The task is to determine the pressure that brings the density of Al4SbAsN2 (P3m1) to 4.965 g/cm³ within 0.040 g/cm³. All runs use PET-OMat-S in UPET. Runs are available only at the following settings: 0, 5, 10, 15 and 20 GPa.

A first calculation at 0 GPa returns 4.273 g/cm³.

Pressure raises the density. With the value too low, this points to 5 GPa as the next setting. Result: 4.503 g/cm³.

A straight line through the last two runs reaches the target at about 15.0 GPa. The nearest available setting is 15 GPa, which gives 4.837 g/cm³.

Drawing a straight line through the last two points puts the target near 18.8 GPa. The run at 20 GPa, the closest available setting, gives 4.991 g/cm³.

This satisfies the tolerance, so no further runs are needed. Total: four runs.